Which of 13 crystals of space group R3m that contain phosphorus has a density of 5.9 g/cm³, within 0.1 g/cm³? The density is calculated for one candidate at a time, with PET-OMat-S in UPET 0.3.1.

The table lists the mean atomic mass of all candidates, known beforehand.

```
candidate    mean atomic mass (u)
GaInBiP                       106
AlGa3P4                        45
Ga7As3P4                       60
AlIn3P4                        62
Al8SbAs2P5                     40
AlBiAsP                        85
Al2In3P4N                      54
Y3ZnTlAsP3                     78
Al2Ga2In3P7                    54
Ga5SbAs3P                      73
GaIn3As3P                      84
Ga4InP5                        55
Al2In5Sb2P5                    73
```

Known trend for crystals of space group R3m that contain phosphorus: mean atomic mass and density mostly rise together. The choice of candidates follows this.

1. Starting candidate: AlBiAsP, with 5.1 g/cm³.
2. The value is too low, so the search moves to a higher mean atomic mass. GaInBiP has 106 u, and its result is 5.9 g/cm³.

The target was 5.9 g/cm³. This crystal meets it. No further candidates are needed.